## Matching a set band gap within crystals of space group R3m

The task is to find, among 9 crystals of space group R3m, the one with a band gap of 1.43 eV within 0.06 eV. Calculations with r2SCAN+D4 in VASP 6.6.1 treat the candidates one by one. Before these calculations, a relaxation with r2SCAN+D3(BJ) fixed the crystal structures. Below, the table shows the mean atomic mass of each candidate, available beforehand.

| candidate | mean atomic mass (u) |
|---|---|
| Bi4Te3S3 | 131.49 |
| InSbSe3 | 94.70 |
| GaSe | 74.35 |
| InSe | 96.90 |
| AlBiSb2Te6 | 124.51 |
| GaAuTeSe | 118.32 |
| AlSe | 52.98 |
| Sb2TeSeS | 96.43 |
| AgBiPCl | 95.82 |

For crystals of space group R3m, earlier results link a higher mean atomic mass to a smaller band gap in most cases. The choice of the next candidate follows this trend.

Sb2TeSeS comes first and gives 0.75 eV. Too low. A candidate with a lower mean atomic mass follows, namely GaSe at 74.35 u, and yields 1.44 eV. The search ends here, after two runs, with this crystal as the answer.